**The share of In replaced by Pb at which In2AsP (P-4m2) reaches a set lattice parameter a**

The task is to find the share of In replaced by Pb at which the lattice parameter a of In2AsP (P-4m2) reaches 4.1961 Å, within 0.0050 Å. Calculations with LDA in VASP 6.6.1 answer this. Calculations are available only at 0, 6.25, 12.5 and 25 %.

Run 1 is at 12.5 % and gives 4.2407 Å. This is above the target. A second point is needed to see the trend. At 6.25 % the value is 4.2226 Å. The last step brought the value closer but not close enough. The search continues to 0 %. The result is 4.1991 Å. This value is close enough to the target. The search is complete.